Calculations with PET-OMAD-S in UPET were used to find the biaxial strain in the (001) plane at which NaAlH4 (I4_1/a) has a density of 1.443 g/cm³, within 0.004 g/cm³. The calculations are limited to -4.5, -3, -1.5 and 0 %.

A first calculation at 0 % yielded 1.360 g/cm³. So far the result is too low. It is known that stretching a crystal usually lowers its density. The search therefore moves to -1.5 %. There the value is 1.388 g/cm³. Drawing a straight line through the last two results gives about -4.4 % for the target. The closest setting available, -4.5 %, gave 1.444 g/cm³. This lies within the tolerance of the target value. No further runs are needed.